## Minimum direct gap as a selection criterion for crystals of space group Pm that contain sulfur

Which of 10 crystals of space group Pm that contain sulfur has a minimum direct gap of 1.06 eV, within 0.08 eV? The minimum direct gap is calculated with r2SCAN in GPAW, one candidate at a time. Values of formation energy, known from earlier calculations, are as follows for each candidate.

| candidate | formation energy (eV/atom) |
|---|---|
| Ge2Sn6Te2Se5S | −0.32 |
| Zr3TiS2O6 | −3.04 |
| Mg3ZnSeS3 | −1.46 |
| Sn4Te2SeS | −0.32 |
| Zn6TeSe3S2 | −0.83 |
| Mg2BeCd2HgS6 | −1.03 |
| MgZn3S4 | −1.16 |
| ZnCd3S4 | −0.85 |
| Mg6TeSe3S2 | −1.44 |
| Hg2Pb6Se5S3 | −0.55 |

For crystals of space group Pm that contain sulfur, earlier results suggest that a higher formation energy usually comes with a smaller minimum direct gap, so the choice follows that trend.

For Zr3TiS2O6, chosen first, the result is 2.06 eV.

The last value is too high. Choosing a higher formation energy leads to Mg6TeSe3S2, with a formation energy of −1.44 eV/atom, which gives 2.40 eV.

The rule of thumb fails for Mg6TeSe3S2, whose result moved away from the target. The formation energy is a guide, not a complete description, and further candidates are needed. A candidate with a higher formation energy should bring the value down. The next one is Ge2Sn6Te2Se5S, whose formation energy is −0.32 eV/atom, and it gives 1.03 eV.

This matches the target of 1.06 eV within the tolerance. The crystal sought has been found.